## Screening crystals that contain platinum for a specified density

The question considered is which of 9 crystals that contain platinum reaches a density of 8.1 g/cm³, with a tolerance of 0.2 g/cm³. The density is computed candidate by candidate, with PBE in VASP. Listed below is the mean atomic mass of each candidate, which is known beforehand.

| candidate | structure | mean atomic mass (u) |
|---|---|---|
| Ti3PtGe | Pm-3m | 82 |
| Sr3Pt | I4/mmm | 114 |
| PtPbS3 | cubic perovskite | 100 |
| Li3Pt3Sb2 | R-3m | 106 |
| In4PtSe | F-43m | 122 |
| PtSb2 | fluorite | 146 |
| TaPtSe4 | F-43m | 115 |
| SrPtB4 | P4/mmm | 54 |
| Ti2PtTe2 | P6mm | 109 |

For crystals that contain platinum, earlier results indicate that mean atomic mass and density mostly rise together. Candidates with a higher mean atomic mass are therefore expected to have a higher density.

Calculated first, Li3Pt3Sb2 has a density of 4.6 g/cm³. Since the result is below target, PtSb2 is chosen for its higher mean atomic mass of 146 u. It gives 9.9 g/cm³. On a straight line through the last two points, the target corresponds to a mean atomic mass of approximately 132 u. The nearest remaining crystal, In4PtSe (122 u), gives 8.0 g/cm³. The search therefore ends with this crystal, having required three runs in total.